### K2PdC2 (P-3m1): setting the band gap by changing the biaxial strain in the (10-10) plane

For K2PdC2 (P-3m1), the biaxial strain in the (10-10) plane is changed until the band gap is 1.21 eV, within 0.01 eV. All runs are done with PBE in CP2K 2026.2. Only the values -2.25, -1.5, -0.75 and 0 % can be sampled in the calculations.

We start at 0 %. The result is 1.29 eV.

Run one used the outermost setting, and the value came out too high. The remaining settings are all on one side. The search moved to −1.5 %. This run gave 1.21 eV. This result lies close enough to the target of 1.21 eV. The search stops after two runs.